Which thickness of a film with (11-20) faces gives HfMoCN (P3m1) the wanted work function

The work function of HfMoCN (P3m1) was to be brought to 3.869 eV, within 0.010 eV, by choosing the thickness of a film with (11-20) faces. Each run used PBEsol in Quantum ESPRESSO 7.5. Runs were possible only at 4.5, 5.9, 7.4 and 8.9 Å.

The first run, at 7.4 Å, gave 4.067 eV.
One run above the target left the direction open, so the next was made at 4.5 Å. It gave 3.872 eV.
This was close enough to 3.869 eV to end the search. In total it took two runs.